Finding a wanted density among crystals of space group Cm

Target: a density of 16.78 g/cm³, within 0.20 g/cm³. The candidates are 9 crystals of space group Cm. Their density is calculated one by one with PET-OMat-S in UPET 0.3.1.

For all candidates, the mean atomic mass is known in advance. The values follow.

| candidate | mean atomic mass (u) |
|---|---|
| Hf2Si3GeN8 | 44.7 |
| Mg3Mn2CdO6 | 32.6 |
| Zr2TaCo3 | 90.0 |
| SrCaLiPt | 82.4 |
| YSc2Al3N6 | 28.7 |
| MgZnSn2O6 | 42.3 |
| Al5In3Sb4As2P2 | 73.6 |
| Al5GaAs6 | 54.5 |
| CoIr2Ru | 136.1 |

The candidates are crystals of space group Cm. For such crystals of space group Cm, earlier results link a higher mean atomic mass with a higher density in most cases. The choice relies on this link.

The search starts with Mg3Mn2CdO6. The result is 3.99 g/cm³. Too low. The next pick is CoIr2Ru, whose mean atomic mass is higher, at 136.1 u. The result is 16.73 g/cm³. That is the crystal looked for. No further candidates are needed.